**Dependence of the lattice parameter c of GaAlSb2 (P3m1) on share of Sb replaced by As**

This section determines the share of Sb replaced by As for which the lattice parameter c of GaAlSb2 (P3m1) is 6.836 Å within 0.030 Å. All runs use PBEsol in ABINIT. Runs are available at 0, 25, 50, 75 and 100 % and at no intermediate or further settings.

A first run at 25 % results in 6.988 Å. The value is above the target, and the direction of change is not yet known, so a second run is done at 50 %, giving 6.852 Å. Since this is close enough to 6.836 Å, the search is complete.